The lattice parameter a of MgZnGeSb2 (P-6m2) depends on the pressure. Using MACE-MPA-0 in MACE, we search for the setting that brings it to 4.2858 Å, within 0.0030 Å. Each run must use one of the following settings: 0, 0.5, 1 and 1.5 GPa.

A first calculation is made at 0 GPa. The result is 4.3084 Å. The value obtained so far is too high. Since pressure usually shortens the lattice parameters, the next run uses 1 GPa, which gives 4.2812 Å.

The target lies between the results at 0 GPa and 1 GPa, so the next run is made at 0.5 GPa, between them. It gives 4.2939 Å. No available setting meets the tolerance. The target of 4.2858 Å falls between the results for the neighbouring settings 0.5 GPa and 1 GPa, and the closest result is that of 1 GPa, namely 4.2812 Å. Linear interpolation between the two places the target at about 0.82 GPa.